For Ti2SiGe (C2/m), the aim is a strain normal to the plane of −0.98 %, within 0.10 %. The biaxial strain in the (100) plane is varied, and each setting is calculated with r2SCAN in VASP. Calculations are available only at -1, -0.5, +0.5 and +1 %.

The initial run is made at +0.5 % and gives −0.49 %. So far the value is too high. The relevant fact is that a crystal that is stretched in a plane usually gets thinner across it. Accordingly, +1 % is tried next. Its result is −1.01 %. This result is within the tolerance. No further run is needed. The exact target of −0.98 % would correspond to about +0.971 %, by interpolation between the runs.